ZnTe (zinc blende): finding the shear strain between [001] and [110] that gives the wanted band gap

The task: find the shear strain between [001] and [110] at which ZnTe (zinc blende) has a band gap of 1.077 eV, within 0.010 eV. We use PBEsol in VASP 6.6.1 for each run. Pick from 0, +2.25, +4.5 and +6.75 %. Those are the only settings we can run.

The first run, at 0 %, gives 1.235 eV.

Since the first setting was at the end of the list and gave a value that is too high, the remaining settings all lie on one side. We take +2.25 %. The result is 1.157 eV.

Draw a straight line through the last two results. It hits the target near +4.6 %. We run at +4.5 %, the closest setting we have, and get 1.072 eV.

This is close enough to the target of 1.077 eV, and we stop after three runs.

All the runs above are gathered in the next table. The order is the order in which they were run.

```
strain (%)  band gap (eV)
0                   1.235
2.25                1.157
4.5                 1.072
```